Search over biaxial strain in the (001) plane for a wanted maximum zone-centre phonon frequency without LO shift of Si (diamond)

What biaxial strain in the (001) plane brings the maximum zone-centre phonon frequency without LO shift of Si (diamond) to 524.07 cm⁻¹, within 2.00 cm⁻¹? This was settled by calculations with PET-MAD-S 1.6, using UPET. The settings at which runs are possible are limited to -2, -1, 0, +1 and +2 %.

At 0 %, the first run gave 510.57 cm⁻¹. Too low a value was obtained, and one run does not show which way to go. A second run at +1 % gave 505.55 cm⁻¹.

A straight line through the last two runs reaches the target at about -2.7 %. The nearest available setting, -2 %, was run next and gave 527.46 cm⁻¹. With the target between the results at -2 % and 0 %, the run at -1 %, lying between these, was made next and gave 519.26 cm⁻¹. The search ended without a suitable setting. The results for -2 % and -1 %, which are neighbours among the available settings, enclose the target of 524.07 cm⁻¹, yet both lie outside the tolerance. -2 % comes closest, at 527.46 cm⁻¹, and linear interpolation between the two gives about -1.6 % for the target.